The pressure at which the shortest interatomic distance of Zr (hcp) reaches 3.213 Å within 0.005 Å is sought. It is determined by PBE calculations with the unnamed code. Runs are restricted to -2, -1, 0, 1.8, 4.2, 9, 18, 30, 45 and 60 GPa, and no other settings can be used.

The calculation at 0 GPa yields 3.189 Å. It is known that pressure usually brings the atoms closer together. With the current value too low, -2 GPa was therefore chosen next, and 3.212 Å was obtained. The target of 3.213 Å is thus met within the tolerance, and the search is concluded after two runs.